Which of 11 films with (11-20) faces has an ionisation energy of 6.96 eV, within 0.07 eV? The ionisation energy is calculated for one candidate at a time, with PBEsol in VASP 6.6.1. Earlier calculations report the mean nearest-neighbour distance for all candidates. The values are collected in the following table.

| candidate | crystal structure | film | mean nearest-neighbour distance (Å) |
|---|---|---|---|
| Bi2TeSe(11-20) | R-3m | 4.7 Å | 2.74 |
| Al2SbAs(11-20) | R3m | 4.2 Å | 2.47 |
| Al2AsP(11-20) | P3m1 | 3.9 Å | 2.33 |
| Al2TeC(11-20) | R3m | 3.6 Å | 2.06 |
| MgGeO3(11-20) | R-3 | 9.9 Å | 1.88 |
| Pb5Te2Se2S(11-20) | R3m | 4.4 Å | 2.82 |
| LaYS3(11-20) | P3m1 | 6.7 Å | 2.65 |
| GaInSbP(11-20) | R3m | 8.4 Å | 2.50 |
| ZnCd2Te2Se(11-20) | P3m1 | 4.4 Å | 2.57 |
| CdZnS2(11-20) | R3m | 3.9 Å | 2.30 |
| ZnS(11-20) | R3m | 3.8 Å | 2.24 |

We choose candidates using a trend in earlier results for films with (11-20) faces. In these, the ionisation energy is mostly lower when the mean nearest-neighbour distance is larger.

First, CdZnS2(11-20) is calculated. The result is 6.06 eV. This is too low, so the next candidate has a smaller mean nearest-neighbour distance: MgGeO3(11-20), with 1.88 Å. It gives 6.95 eV. This crystal meets the target. The search took two runs.